# Finding a crystal with a chosen surface energy among films that contain germanium

Which crystal should we pick? The candidates are 12 films that contain germanium. The goal is a surface energy of 1.149 J/m², within 0.090 J/m². We compute the surface energy of each candidate separately, with LDA in Quantum ESPRESSO. From earlier calculations, we have the following values of mean nearest-neighbour distance.

| candidate | crystal structure | film | mean nearest-neighbour distance (Å) |
|---|---|---|---|
| SiGeO4(100) | Pmn2_1 | 6.9 Å | 1.75 |
| TiNiGe(100) | Pnma | 6.1 Å | 2.32 |
| PtIrGe2(100) | Pmn2_1 | 9.1 Å | 2.43 |
| Pd2Ge(10-10) | P-62m | 11.5 Å | 2.46 |
| Zn2GeS4(101) | I-42m | 14.0 Å | 2.22 |
| Si2Ge2SnC(11-20) | P3m1 | 5.6 Å | 2.17 |
| GePb(11-20) | R-3m | 6.9 Å | 2.74 |
| Si2GeN4(010) | P2_1/m | 4.4 Å | 1.69 |
| Pt2SiGe(100) | Pmn2_1 | 5.4 Å | 2.39 |
| Pd2Pt4Ge3(010) | Amm2 | 17.4 Å | 2.46 |
| MnGe(001) | P2_13 | 6.9 Å | 2.37 |
| BaZrGe2(100) | Pmn2_1 | 7.8 Å | 2.74 |

Among films that contain germanium, a larger mean nearest-neighbour distance mostly goes with a lower surface energy. This guides our choice.

Our first calculation is for Zn2GeS4(101). It gives 0.502 J/m². To bring the value up, the next candidate has a smaller mean nearest-neighbour distance: SiGeO4(100) (1.75 Å). The result is 2.751 J/m². Fit a straight line to the last two points. The target falls at a mean nearest-neighbour distance of roughly 2.08 Å. We pick Si2Ge2SnC(11-20) (2.17 Å), the nearest one left. We get 1.247 J/m². After three runs, the search stops here. The results so far and the search rule point to a mean nearest-neighbour distance between 2.17 Å and 2.22 Å. None of the untried candidates has a value in that range. The closest result was that of Si2Ge2SnC(11-20), at 1.247 J/m².